**Crystals of space group P6/mmm and their basal-plane phonon-limited resistivities at 300 K: finding the one we needed**

The question was which of 11 crystals of space group P6/mmm had a basal-plane phonon-limited resistivity at 300 K of 13.95 μΩ cm, within 0.40 μΩ cm. We calculated the basal-plane phonon-limited resistivity at 300 K one candidate at a time, with r2SCAN in the unnamed code. The table below gave the Fermi velocity for every candidate, taken from earlier calculations.

| candidate | mean Fermi velocity (×10⁵ m/s) |
|---|---|
| LuB2 | 7.27 |
| ScB2 | 6.30 |
| LaCu2 | 5.70 |
| VB2 | 5.11 |
| KAu2 | 10.62 |
| YB2 | 6.47 |
| TaB2 | 9.08 |
| NbB2 | 8.53 |
| NaAu2 | 13.47 |
| MgB2 | 8.78 |
| TaCu2 | 5.47 |

The choice was guided by earlier results for crystals of space group P6/mmm, where those with a higher Fermi velocity mostly had a lower basal-plane phonon-limited resistivity at 300 K.

1. Our first calculation was for TaB2 and gave a basal-plane phonon-limited resistivity at 300 K of 11.69 μΩ cm.
2. The value was too low. Next came NbB2, a crystal with a lower Fermi velocity (8.53 ×10⁵ m/s), and it gave 9.84 μΩ cm.
3. This time the rule of thumb failed. NbB2 took us further from the target, so the Fermi velocity was not all that counted. We kept going. Since the result was below the target, we moved to a lower Fermi velocity and took YB2 (6.47 ×10⁵ m/s), which gave 14.16 μΩ cm.

So this was the crystal we had been looking for.